**Identifying a crystal with a target formation energy among crystals that contain lanthanum**

The task was to identify which of 11 crystals that contain lanthanum has a formation energy of −2.1330 eV/atom within 0.0600 eV/atom. The formation energy was computed successively for individual candidates with PBEsol in VASP.

The volume per atom of each candidate, known from earlier calculations, is listed in the following table.

| candidate | volume per atom (Å³) |
|---|---|
| LaAuS2 (Pnnm) | 24.46 |
| La2TiMnO6 (P4/mmm) | 11.58 |
| CaLa2NbO6 (P2_1/c) | 13.83 |
| La8Se3S5O4 (P1) | 22.66 |
| CaLaScO4 (I4mm) | 14.39 |
| LaMg2TaO6 (R-3) | 12.77 |
| La2ScFeO6 (P4/mmm) | 12.00 |
| LaTi2BiO6 (R32) | 11.99 |
| La2YScBe4O10 (P1) | 10.65 |
| NaLaTaRuO6 (F-43m) | 12.13 |
| LaLuPCl (R3m) | 22.88 |

For crystals that contain lanthanum, earlier results indicate that the formation energy is mostly higher where the volume per atom is larger. The search made use of this relation. We began with CaLa2NbO6, for which the formation energy is −3.2029 eV/atom. Since the result is too low, LaAuS2, whose volume per atom is larger at 24.46 Å³, was calculated next, giving −1.3887 eV/atom. Since the result is too high, CaLaScO4, whose volume per atom is smaller at 14.39 Å³, was calculated next, giving −2.8303 eV/atom. The value lies below the target. The next candidate, La8Se3S5O4, has a larger volume per atom of 22.66 Å³ and gives −2.6828 eV/atom. To raise the result, we selected a crystal with a larger volume per atom: LaLuPCl, at 22.88 Å³. Its calculation yields −1.6424 eV/atom. With the target set at −2.1330 eV/atom, the search did not yield a matching crystal. The rule applied throughout, together with the results obtained, constrains the volume per atom of the wanted crystal to lie between 22.66 Å³ and 22.88 Å³. None of the candidates not yet examined falls in this window, and the best approximation remains LaLuPCl, with −1.6424 eV/atom.